In this example, the question is at which biaxial strain in the (001) plane the volume per atom of AuCl3 (P2_1/c) reaches 28.704 Å³, within 0.020 Å³. To answer it, we run calculations with HSE06+D3 in VASP. For this question, the allowed settings are -1, -0.5, 0, +0.5 and +1 %. A run at any other setting is not possible.

The first calculation, at 0 %, gives 28.487 Å³. So far the value is too low. Since stretching a crystal usually gives it more volume, the next setting should lie on the side this points to, so we try +1 %. It gives 28.702 Å³. We are now within the tolerance, which ends the search after two runs.